# On the thickness of a film with (100) faces required for a given band gap of BSbO4 (I-4)

The aim is to find the thickness of a film with (100) faces at which the band gap of BSbO4 (I-4) equals 2.566 eV, within a tolerance of 0.050 eV. The calculations use PBEsol in VASP. The set of settings at which calculations were possible is limited to 4.8, 7.2, 9.6 and 12 Å.

The first calculation, at 12 Å, gives 2.294 eV.

A value that is too low at an extreme setting leaves only one direction open. Accordingly, 7.2 Å was examined next, and it gave 2.586 eV. With this result inside the tolerance, the search is complete after two runs.